Search among 14 crystals that contain zirconium for a mean nearest-neighbour distance of 2.1993 Å within 0.0300 Å, calculating one candidate at a time with MACE-MPA-0 in MACE 0.3.16.

Mean atomic mass, already known, for each candidate:

```json
[
  {"candidate": "ZrSiO4", "structure": "Pmn2_1", "mean atomic mass (u)": 31},
  {"candidate": "ZrSi2SnO8", "structure": "Pmmm", "mean atomic mass (u)": 33},
  {"candidate": "Zr3Ge3N8", "structure": "Imm2", "mean atomic mass (u)": 43},
  {"candidate": "ZrVMoN3", "structure": "I4mm", "mean atomic mass (u)": 47},
  {"candidate": "Zr2AlN", "structure": "P6_3/mmc", "mean atomic mass (u)": 56},
  {"candidate": "Zr3Al", "structure": "Cu3Au type", "mean atomic mass (u)": 75},
  {"candidate": "SrSc2ZrO6", "structure": "P2_1/c", "mean atomic mass (u)": 36},
  {"candidate": "ZrTiSe3S", "structure": "Amm2", "mean atomic mass (u)": 68},
  {"candidate": "ZrTi2WC4", "structure": "R-3m", "mean atomic mass (u)": 52},
  {"candidate": "ZrHf2SiO8", "structure": "C222", "mean atomic mass (u)": 50},
  {"candidate": "BaZrAl8", "structure": "C2/m", "mean atomic mass (u)": 44},
  {"candidate": "Zr2HfPb3O9", "structure": "Pm", "mean atomic mass (u)": 75},
  {"candidate": "Ca2ZrSnO6", "structure": "Pmm2", "mean atomic mass (u)": 39},
  {"candidate": "Mg2ZrPbO6", "structure": "Fm-3m", "mean atomic mass (u)": 44}
]
```

Among crystals that contain zirconium, a higher mean atomic mass has mostly gone with a larger mean nearest-neighbour distance in earlier results. The choice follows this.

ZrSi2SnO8 first: 1.8909 Å.

The value lies below the target, and a candidate with a higher mean atomic mass is taken: ZrVMoN3 (47 u), which gives 2.0732 Å.

The last two results, joined by a straight line, reach the target at a mean atomic mass of approximately 57 u. The next candidate is therefore Zr2AlN (56 u), giving 2.4470 Å.

By a straight line through the last two points, the target lies near 50 u in mean atomic mass. ZrHf2SiO8 (50 u) is nearest and gives 1.9314 Å.

Linear estimate from the last two results: mean atomic mass about 53 u. Closest remaining is ZrTi2WC4, at 52 u, giving 2.1964 Å.

That meets the target. The search ends with this crystal after five runs.